### Identification among crystals of space group I4mm of a crystal with a given bulk modulus

Which of 14 crystals of space group I4mm has a bulk modulus of 162 GPa, to within 6 GPa? Candidates are calculated one after another with PBE in the unnamed plane-wave code.

The volume per atom of each candidate is known from earlier calculations and is listed below.

```
candidate      volume per atom (Å³)
ZrTiPb2O6                      14.6
LaAl3Hg                        22.1
Na4MgTe2BrCl                   27.6
BaCa3Cl4F4                     19.6
Zr2Hf2Si4SeS3                  17.4
CuAg2Mo2                       15.6
MoSiGe                         14.5
Sr4Sn2BiSbP4                   29.5
Li3AgBrCl3                     20.4
Zr2Hf2Si4Se3S                  18.5
AlCuAg                         14.8
Ca4BiSbO                       26.5
NbAlPb2O6                      12.4
LaAl3Pd                        20.7
```

In earlier results for crystals of space group I4mm, those with a larger volume per atom have, for the most part, a lower bulk modulus. The selection of candidates takes this into account. For the first candidate, Sr4Sn2BiSbP4, the calculation yields 42 GPa. Too low. The search turns to Zr2Hf2Si4SeS3, whose volume per atom of 17.4 Å³ is smaller, and finds 77 GPa. This lies below the target. With its smaller volume per atom of 12.4 Å³, NbAlPb2O6 is calculated next and gives 169 GPa. A linear estimate from the two most recent results places the target near a volume per atom of 12.8 Å³. The closest remaining candidate is MoSiGe (14.5 Å³), which yields 181 GPa. The result for MoSiGe runs against the expected trend, moving away from the target. The volume per atom therefore offers only partial guidance, and the search continues. With the value too high, CuAg2Mo2 is chosen next for its larger volume per atom of 15.6 Å³. The calculation returns 164 GPa. The deviation from the target is within the tolerance, which identifies this crystal as the one sought.